The biaxial strain in the (100) plane at which WSnO4 (Pnna) reaches a target minimum direct gap

For WSnO4 (Pnna), we search for the biaxial strain in the (100) plane that gives a minimum direct gap of 1.03 eV, within 0.01 eV, using PBEsol as implemented in VASP 6.6.1. We compute this quantity only at -1, 0, +1 and +2 %.

The first run, at −1 %, gives 0.96 eV.

The search starts at one end of the range, where the value turns out too low. The remaining settings all lie on one side, and the run with +1 % returns 1.03 eV.

This result lies within the tolerance, and the search ends.